# The lattice parameter c of Re3B (Cmcm) as the pressure is varied

The aim was a lattice parameter c of 7.3031 Å for Re3B (Cmcm), within 0.0040 Å, by varying the pressure. Calculations used PBE+rVV10L in VASP. Only 0, 4, 8 and 12 GPa are available as settings for the runs.

The first run, at 0 GPa, gives 7.3322 Å.

It is known that pressure usually shortens the lattice parameters. The result so far was too high, so the next setting was 8 GPa. This gave 7.2784 Å.

A straight line through the last two runs reaches the target at about 4.3 GPa. The nearest available setting is 4 GPa, which gives 7.3045 Å.

The target was 7.3031 Å, and this result is within the tolerance. The search ended after three runs.

The following table gives every run, in the order in which it was carried out.

<table>
<tr><th>pressure (GPa)</th><th>c (Å)</th></tr>
<tr><td>0</td><td>7.3322</td></tr>
<tr><td>8</td><td>7.2784</td></tr>
<tr><td>4</td><td>7.3045</td></tr>
</table>